We want to find, among 15 crystals that contain yttrium, a crystal with a formation energy of −2.0933 eV/atom, allowing 0.1000 eV/atom either way. The formation energy is calculated for one candidate after another with PBE in VASP.

Before we start, it helps to look at the mean nearest-neighbour distance of each candidate, which is known from earlier calculations.

```
candidate    structure  mean nearest-neighbour distance (Å)
YAl3Ga2N6         P3m1                                1.951
LaY3Al8           C2/m                                2.936
Y2Ni3SbCl          R3m                                2.512
YMn2O4            R-3m                                2.076
Y4Sc2GaInN8         Pm                                2.314
YSc2GaN4          R-3m                                2.264
LuYO3            P-3m1                                2.249
La2Y2Bi3Sb        Pmm2                                3.186
YAgO2             R-3m                                2.375
LuYNb2O8            P1                                2.018
CaY2Se4         spinel                                2.844
YInPdO4           I4mm                                2.139
YSc2In2N5         C2/m                                2.288
YTaO4           P2_1/c                                2.027
Y2PTe2Se         P-3m1                                2.877
```

When we look at earlier results for crystals that contain yttrium, a larger mean nearest-neighbour distance tends to go with a higher formation energy. That gives us a sensible way to choose. To begin, we take YInPdO4, which gives −1.7525 eV/atom. To bring the value down toward the target, we try LuYNb2O8, with a smaller mean nearest-neighbour distance of 2.018 Å. The result is −3.1338 eV/atom. If the mean nearest-neighbour distance and the result were linked by a straight line, the target would sit at about 2.109 Å. We choose YMn2O4, whose mean nearest-neighbour distance of 2.076 Å is closest, and get −2.1530 eV/atom. This is within the tolerance of the target, so this crystal is the one we were looking for.